# The volume per atom of CuSbS2O8 (Pm) as a function of the biaxial strain in the (001) plane

For CuSbS2O8 (Pm), the goal is a volume per atom of 12.393 Å³ within 0.020 Å³, and PBEsol calculations in VASP are used to find the biaxial strain in the (001) plane that achieves it. Runs were possible at -2.4, -1.6, -0.8 and 0 % and at no other settings, which limits the question to these points.

Starting at 0 %, the calculation returns 12.880 Å³.
The value so far was too high. Because stretching a crystal usually gives it more volume, the next run used −0.8 %, which gave 12.718 Å³.
A linear estimate from the last two runs points to about −2.40 %, so we run at −2.4 %, the closest available setting, and obtain 12.401 Å³.
At −2.4 %, the value of 12.401 Å³ satisfies the target of 12.393 Å³, which completes the search in three runs.